I wanted to find the biaxial strain in the (001) plane at which Ga2AsP (P-4m2) had a band gap of 1.085 eV, to within 0.020 eV, and ran PBE+D3(BJ) calculations in PySCF 2.15.1 to find it. All structures had been relaxed with PBEsol first, and the calculations here were done on those. Runs were possible at 0, +0.75, +1.5 and +2.25 % and at no other settings.

At +2.25 %, the first result was 0.771 eV. The result from the first run, made at an end setting, was too low. Because no setting existed past that end, the search could only continue in one direction, and +1.5 % gave 0.882 eV. Drawing a straight line through the last two results put the target at roughly +0.13 %, so I ran the closest available setting, 0 %. It gave 1.077 eV. That was within the tolerance of the target, so the search stopped there.

Below is the full list of runs, in the same order as they were made.

| strain (%) | band gap (eV) |
|---|---|
| 2.25 | 0.771 |
| 1.5 | 0.882 |
| 0 | 1.077 |